We used UPET with PET-OMAD-S to work out which biaxial strain in the (0001) plane gave In3AsPN (P3m1) a volume per atom of 23.2 Å³, allowing 0.1 Å³ either way. Only the settings 0, +1.5, +3 and +4.5 % are admissible for the calculations.

We started at +4.5 % and got 24.2 Å³. Since stretching a crystal usually gives it more volume, and our value was too high, we went to +3 % next. It came out at 23.7 Å³. The linear estimate from the last two runs put the target at about +1.5 %, so we went to +1.5 %, the nearest available setting. That gave 23.2 Å³. This result was close enough to the target of 23.2 Å³, and the search ended after three runs.